Goal: pick, from 14 crystals that contain zinc, a crystal with a formation energy of −0.7271 eV/atom within 0.0800 eV/atom. The formation energy comes from r2SCAN runs in VASP, one candidate at a time.

For each candidate, the mean nearest-neighbour distance is known from earlier calculations and appears in the following table.

```
candidate	structure	mean nearest-neighbour distance (Å)
Zn3InAs2P	P-6m2	2.483
Mg2ZnCdO4	P3m1	1.991
Mg3Zn3Se4O2	R32	2.266
TiZn	CsCl type	2.706
ZnBePb2As4	I-42m	2.418
Zn3TeSe2	P6_3mc	2.484
Zn2Cd3HgTe6	Cm	2.731
ZnSnO2	C2/m	2.095
Mg3Zn3SeO5	R32	2.004
Mg3Zn2Cd3Se8	Pm	2.529
Zn3Se2S	Cmc2_1	2.375
ZnAg6Sn	Pmm2	2.874
Mg7Zn	P-6m2	3.065
MgZn2S3	R3m	2.351
```

The choice draws on earlier results for crystals that contain zinc: where the mean nearest-neighbour distance is larger, the formation energy is mostly higher as well.

Starting with MgZn2S3, we obtain −1.1927 eV/atom. The result falls short of the target. We move to a larger mean nearest-neighbour distance and take Zn3TeSe2 (2.484 Å), which yields −0.7212 eV/atom. This crystal meets the target of −0.7271 eV/atom, so the search ends after two runs.